## Finding the strain along [111] under uniaxial stress that gives TiN (rock salt) the wanted volume per atom

We want the strain along [111] under uniaxial stress at which TiN (rock salt) has a volume per atom of 9.73 Å³, within 0.01 Å³. The calculations for this are done with RPBE in VASP 6.6.1. One practical point before we go on: calculations can be done only at -2, -1, 0, +1 and +2 %.

At 0 %, the first calculation gives 9.80 Å³. The value so far is too high. Since stretching a crystal usually gives it more volume, the next run uses -1 %, and it gives 9.75 Å³. The value moved towards the target but did not reach it, so we continue to -2 % and get 9.70 Å³. Between -2 % and -1 % there are no other settings to try, and the target of 9.73 Å³ falls between their results. Neither result is within the tolerance, though. The best we have is -1 %, at 9.75 Å³. A straight-line estimate puts the target at about -1.4 %.